The biaxial strain in the (001) plane at which TiSiO4 (I-4) attains a given band gap

Which biaxial strain in the (001) plane brings the band gap of TiSiO4 (I-4) to 3.934 eV, within 0.008 eV, was established by successive PBEsol calculations with VASP 6.6.1. Only the settings -1, 0, +1 and +2 % can be examined, as the runs are restricted to these values.

A first run at 0 % produces 4.095 eV.

The result lies above the target. To find out which way to go, a further run at -1 % was performed, which gives 4.097 eV.

Reversing direction, the calculation at +2 % gives 3.936 eV.

That result falls within the tolerance, which brought the search to an end.